Our aim is a density of 4.00 g/cm³ for SiGe (wurtzite), within 0.01 g/cm³, by choosing the strain along [11-20] under uniaxial stress. We find the right setting through PET-OMAD-S calculations done with UPET 0.3.1. Keep in mind that runs are possible at -2.4, -1.2, 0, +1.2 and +2.4 % and at no other settings.

The first run, at 0 %, gives 3.95 g/cm³.

We know that stretching a crystal usually lowers its density. With the current value too low, this points to −2.4 % as the next setting, and the run there gives 4.00 g/cm³. That lies close enough to the target of 4.00 g/cm³, and the search is complete after two runs.